**Determination of the pressure that yields a target density in SiGe2Sn (Pmm2)**

Using GPAW at the PBE level, we search for the pressure at which the density of SiGe2Sn (Pmm2) equals 4.92 g/cm³ within 0.01 g/cm³. Runs could be performed exclusively at 0, 1, 2, 3 and 4 GPa, and no intermediate settings were considered.

An initial calculation at 0 GPa yields 4.69 g/cm³. The value obtained so far is too low. Since pressure raises the density, the next run used 2 GPa, which gave 4.84 g/cm³. A straight line through the last two runs reaches the target at approximately 3.1 GPa. The nearest available setting, 3 GPa, gives 4.92 g/cm³. The result agrees with the target of 4.92 g/cm³ within the tolerance, which concludes the search.